At which biaxial strain in the (110) plane does the density of Cu3N (ReO3 type) reach 6.498 g/cm³, within 0.009 g/cm³? This is answered here by calculations with PET-OMAD-S+D3(BJ) in UPET. For reference, the available settings are -1.6, -0.8, 0, +0.8 and +1.6 %, and no others.

At 0 %, the first calculation yields 6.544 g/cm³. It is known that stretching a crystal usually lowers its density. With the current value too high, the next setting to try is +0.8 %, which yields 6.498 g/cm³. This lies within the tolerance, so the search ends after two runs.